The target was a mean nearest-neighbour distance of 2.315 Å for PbO (P4/nmm), within 0.001 Å, reached by varying the biaxial strain in the (110) plane. The calculations used r2SCAN+rVV10 in VASP 6.6.1. Runs were possible only at -1.5, 0, +1.5 and +3 %.

At 0 %, the first run gave 2.322 Å. The value so far was too high. Since stretching a crystal usually moves its atoms apart, the next run used -1.5 %, which gave 2.315 Å. This was close enough to 2.315 Å to end the search. In total it took two runs.